Question: which of 16 films with (110) faces that contain tin has a surface energy of 1.684 J/m², within 0.060 J/m²? The surface energy is calculated one candidate at a time with MACE-MPA-0 in MACE. The table lists the mean nearest-neighbour distance of each candidate, taken from earlier calculations.

```
candidate       crystal structure    film  mean nearest-neighbour distance (Å)
SnAs(110)               rock salt   8.1 Å                                 2.76
Si2Sn(110)                 I4/mmm   9.4 Å                                 2.63
SrSnP(110)                 P4/nmm   9.2 Å                                 2.67
Sn(110)                  I4_1/amd  12.6 Å                                 3.04
Ni3Sn2Sb2(110)               C2/m   7.7 Å                                 2.56
CdSnSe2(110)               P4/mmm   5.8 Å                                 2.77
CsRbSnBr6(110)              F-43m  11.8 Å                                 2.90
SnO2(110)                    Pbcn   3.7 Å                                 2.01
SnS(110)                     Pnma   3.8 Å                                 2.56
TiFe2Sn(110)              Heusler   4.2 Å                                 2.51
TiCo2Sn(110)              Heusler   6.4 Å                                 2.53
CsKSnCl6(110)               F-43m  11.1 Å                                 2.70
Ni3Sn4(110)                  C2/m   7.8 Å                                 2.58
SnSiO4(110)              I4_1/amd   4.6 Å                                 1.74
MgSnAs2(110)                I-42d   8.7 Å                                 2.61
Fe3Sn(110)                  Fm-3m   6.3 Å                                 2.57
```

The choice of candidates follows a trend seen earlier for films with (110) faces that contain tin. Those with a larger mean nearest-neighbour distance mostly have a lower surface energy. The first candidate is Fe3Sn(110). Its surface energy comes out as 1.427 J/m². To bring the value up, TiCo2Sn(110) is chosen for its smaller mean nearest-neighbour distance (2.53 Å). Result: 1.572 J/m². Below target. Next is TiFe2Sn(110), with a smaller mean nearest-neighbour distance of 2.51 Å: 1.676 J/m². This crystal matches the target within the tolerance, which ends the search after three runs.